# Reaching a set density in GaIn3P4 (P-43m) by varying the biaxial strain in the (111) plane

Which biaxial strain in the (111) plane puts the density of GaIn3P4 (P-43m) at 4.33 g/cm³, within 0.02 g/cm³? Calculations with PBE in VASP 6.6.1 settle it. Runs are only available at -2.4, -1.2, 0, +1.2 and +2.4 %.

I started at +1.2 % and got 4.40 g/cm³.

Since stretching a crystal usually lowers its density and the value so far is too high, +2.4 % is the next setting to try. It gives 4.32 g/cm³.

This is within the tolerance, and the search is done.